I looked for the strain along [110] under uniaxial stress at which the density of HfO2 (P4_2/nmc) reaches 10.452 g/cm³, within 0.010 g/cm³, by calculating it with PET-OMat-S in UPET. Only -1.6, -0.8, 0, +0.8 and +1.6 % can be used as settings.

Starting at 0 %, I obtain 10.357 g/cm³.
The value so far is too low. Since stretching a crystal usually lowers its density, I moved to -1.6 %, which gave 10.451 g/cm³.
This is within the tolerance of the target, so I stopped the search here.